Using r2SCAN in VASP, we calculate the effective hole mass of 15 crystals of space group I-4 one at a time until we find one at 1.29 mₑ, within 0.04 mₑ.

Below are the values of minimum direct gap for all candidates, as obtained in earlier calculations.

```
candidate,minimum direct gap (eV)
BaMgZrHfO6,4.52
In4SeC2S,0.79
Si9C,1.35
Mg2GeSnP4,1.90
Zn5Te4Se,1.75
AlPO4,6.49
MgCuAgSiSe4,1.14
Ga2HgS4,2.05
BeCdSi2P4,1.70
Cd5Te4Se,1.09
Ga4SeC2S,1.78
AlGaAg2Te4,1.14
Al4SeC2S,1.87
InCu2BTe4,1.09
ZnIn2Se4,1.49
```

For crystals of space group I-4, previous results suggest that the minimum direct gap and the effective hole mass tend to rise together: a larger minimum direct gap mostly means a larger effective hole mass. The search makes use of this.

The search begins with AlGaAg2Te4, with an effective hole mass of 0.25 mₑ. This falls short of the target. A candidate with a larger minimum direct gap is needed, and Ga2HgS4, with a minimum direct gap of 2.05 eV, gives 0.47 mₑ. Too low. We therefore moved to a larger minimum direct gap and took BaMgZrHfO6, with 4.52 eV. It yields 1.30 mₑ. This crystal meets the target within the tolerance, so no further candidates were needed after three runs.